Selecting a crystal from crystals of space group P2_1/m by its minimum direct gap

A minimum direct gap of 2.362 eV, within 0.040 eV, is the target. The 8 candidates are crystals of space group P2_1/m, and each is calculated individually with PBE+D3(BJ) in the unnamed plane-wave code.

Earlier calculations give the formation energy of every candidate. These values are collected in the table below.

```
candidate	formation energy (eV/atom)
BiSbTe2Se	-0.2189
BiSbS3	-0.4200
VBiSe4	-0.2842
Ga3InSe4	-0.5246
ZnSnO2	-1.2185
CdSnO2	-1.1248
ZnSn2O3	-1.2145
MgSnO2	-1.8512
```

Earlier results for crystals of space group P2_1/m point to a relation between formation energy and minimum direct gap. A higher formation energy mostly comes with a smaller minimum direct gap. The search is guided by this relation. Beginning with ZnSn2O3, the calculated minimum direct gap is 0.867 eV. Being below the target, this calls for a candidate with a lower formation energy. MgSnO2, at -1.8512 eV/atom, gives 2.358 eV. This crystal is therefore the one that was sought.